# TiS3 (P2_1/m): finding the right biaxial strain in the (001) plane for a target strain normal to the plane

Take TiS3 (P2_1/m). Which biaxial strain in the (001) plane gives it a strain normal to the plane of −0.49 %, to within 0.06 %? We'll find out by running PBE+D3(BJ) in VASP. The choices are -1.5, -0.75, +0.75 and +1.5 %. Those are the only settings we can run.

The first run is at +1.5 %, and it gives −0.64 %. So far the value is too low. We know that a crystal that is stretched in a plane usually gets thinner across it. So the next setting is −0.75 %. It gives 0.31 %. Now we've bracketed it. The answer is somewhere between −0.75 % and +1.5 %. Next run: +0.75 %. Result: −0.32 %. +0.75 % and +1.5 % are neighbours. The target of −0.49 % lies between their results. Neither result is within the tolerance, though. The closest is +1.5 %, with −0.64 %. A straight line between the two reaches −0.49 % at about +1.15 %.